### Selection from crystals that contain palladium on the basis of Young's modulus

For a set of 11 crystals that contain palladium, a candidate with a Young's modulus of 33.48 GPa, within 4.00 GPa, was sought. The calculations were performed with VASP and PBEsol, one candidate at a time. Below, the volume per atom known from earlier calculations is tabulated for each of the candidates.

| candidate | volume per atom (Å³) |
|---|---|
| Li3ScPd4 (Im-3m) | 14.02 |
| Cs2PdC2 (P-3m1) | 28.36 |
| InCuPd2 (I4/mmm) | 14.95 |
| YPd3Ge (P4mm) | 17.79 |
| PdIr (P4/mmm) | 14.23 |
| InAuPdSb (P3m1) | 20.95 |
| CsRb3Pd2C4 (Cm) | 26.50 |
| Sc2NiPd (Heusler) | 16.43 |
| Sc4NiPd3Sb4 (P-43m) | 20.19 |
| AgPd2Bi (Heusler) | 17.65 |
| SrCuPdGe2 (I-4m2) | 18.80 |

Among crystals that contain palladium, a larger volume per atom has been found in earlier results to go mostly with a lower Young's modulus, and the selection was guided accordingly.

The first candidate was PdIr, for which a Young's modulus of 347.04 GPa was obtained.

Since the value exceeded the target, Cs2PdC2, with a larger volume per atom of 28.36 Å³, was calculated next, yielding 34.79 GPa.

This crystal is therefore the one that was sought, and the search was ended.